This search goes through 12 crystals that contain platinum to find one with a volume per atom of 13.680 Å³, within 0.300 Å³. Candidates are calculated one by one with SevenNet-0, using SevenNet. Below, the candidates are listed together with their mean atomic mass, which is known beforehand.

| candidate | structure | mean atomic mass (u) |
|---|---|---|
| Pd7PtMo4 | C2 | 110.32 |
| Ni3Pt | C2/m | 92.79 |
| Fe2PdPt | Pmmm | 103.30 |
| NiPt7Si6Ge2 | Pm | 108.63 |
| KInPt | half-Heusler | 116.33 |
| Al5CoCuPt2Ir | Pm | 83.98 |
| FePt | WC type | 125.46 |
| BaPt5 | P6/mmm | 185.46 |
| AuPt | P4/mmm | 196.03 |
| Pt4Ru | I4/mmm | 176.28 |
| CuPt | R-3m | 129.31 |
| LiLu2Pt | Heusler | 137.99 |

Earlier results for crystals that contain platinum show that those with a higher mean atomic mass mostly have a larger volume per atom. This rule guides the choice of the next candidate.

The first calculation is for Pd7PtMo4 and gives 15.254 Å³. Too high. Following the rule of thumb, we pick Ni3Pt, with a lower mean atomic mass of 92.79 u. The result is 12.123 Å³. From the last two results, a straight line points to a mean atomic mass near 101.51 u. Fe2PdPt is nearest among those left, with 103.30 u, and gives 13.822 Å³. The result lies within the tolerance around the target, which makes this crystal the answer to the search.